# Finding the biaxial strain in the (001) plane that gives GaP (zinc blende) a chosen minimum direct gap

For GaP (zinc blende), a minimum direct gap of 2.41 eV is targeted, with a tolerance of 0.01 eV. The biaxial strain in the (001) plane is varied, and each setting is calculated with r2SCAN in GPAW 26.7.0. The available runs cover the settings -2.25, -1.5, -0.75 and 0 %. No other setting can be run.

Starting at 0 %, the calculation returns 2.28 eV. The first run was made at an extreme setting. Its result was too low. This left only the settings on one side as candidates. The next choice was -0.75 %, which gave 2.33 eV. A straight line through the last two runs reaches the target at about -1.95 %. The nearest available setting is -2.25 %, which gives 2.41 eV. The result meets the target of 2.41 eV within the tolerance. No further run is needed, and the search ends after three runs.